## Tuning the volume per atom of ZrHf3 (Pmm2) by pressure

We determine the pressure for which the volume per atom of ZrHf3 (Pmm2) equals 21.65 Å³ within 0.02 Å³, and we do so by running PBEsol calculations in Quantum ESPRESSO 7.5. Only the settings 0, 0.5, 1 and 2 GPa are open to us for calculations.

The search starts at 0 GPa, where the result is 21.83 Å³. So far the result is too high. We know that pressure lowers the volume per atom. This points to 0.5 GPa, which yields 21.74 Å³.

Drawing a straight line through the last two results, we place the target at about 1.00 GPa. At 1 GPa, the nearest setting we can use, the result is 21.64 Å³. This lies within the tolerance of the target, so the search ends after three runs.